Which of 16 crystals that contain aluminium has a bulk modulus of 169 GPa, within 5 GPa? Each candidate is calculated in turn. The calculations use PET-OMat-S in UPET. The formation energy of every candidate is known from earlier calculations. It is listed below.

| candidate | formation energy (eV/atom) |
|---|---|
| AlGa3In2N6 (Pm) | −0.41 |
| ScAl2N3 (I-4m2) | −1.44 |
| Al4NiCu2Pt (Pmm2) | −0.50 |
| Al2In2SbAs3 (Fmm2) | −0.27 |
| Al4AsP3 (Cm) | −0.58 |
| AlGaIn2SeS5 (P1) | −0.60 |
| Al6Ni3PtRu2 (P4/mmm) | −0.72 |
| Al2Ga3In3P8 (C2) | −0.39 |
| Nb2Al3Ni (P6_3/mmc) | −0.51 |
| Al2PN (Pmc2_1) | −0.86 |
| AlIn4As3P2 (R3m) | −0.26 |
| V3Al3As8 (R3) | 0.02 |
| NbAlRu2 (Heusler) | −0.62 |
| Al6AuSn (P4/mmm) | 0.01 |
| LaTiAl4 (P6/mmm) | −0.35 |
| Al3Co2Ag (P4/mmm) | −0.42 |

Among crystals that contain aluminium, a higher formation energy mostly goes with a lower bulk modulus. Earlier results show this. The choice of candidate follows from it.

First candidate: AlGaIn2SeS5. The calculation gives 74 GPa.

This lies below the target. The search moves to a lower formation energy. The candidate is ScAl2N3 (−1.44 eV/atom), and it gives 168 GPa.

That is the crystal looked for. No further candidates are needed.